Search over 9 crystals of four elements. Target volume per atom: 16.77 Å³ within 0.80 Å³. Each candidate is a separate PET-OMAD-S calculation in UPET 0.3.1.

Each candidate's mean atomic mass is known in advance:

```
candidate    structure  mean atomic mass (u)
SrAl2CdSb         P3m1                 75.15
GeSn2Te2Se2       C2/m                103.31
HfTiTaN3         P-3m1                 74.89
TaWCO             P3m1                 98.20
Hf2Si4Ge3C3       P3m1                 60.27
Ga2InBN4            Pm                 40.14
AlIn3As2P2          C2                 72.90
ZnCd2HgTe4       P-4m2                125.15
AlAgSiTe4          I-4                 96.19
```

The search relies on earlier results for crystals of four elements. In these, the volume per atom is mostly larger where the mean atomic mass is higher. First: SrAl2CdSb. Result: 27.00 Å³. The value is too high, so the search moves to a lower mean atomic mass. Ga2InBN4 has 40.14 u, and its result is 10.68 Å³. Linear estimate from the last two results: mean atomic mass of about 53.20 u. Nearest remaining candidate: Hf2Si4Ge3C3, 60.27 u. Result: 17.21 Å³. This is the crystal the search was for. The search ends.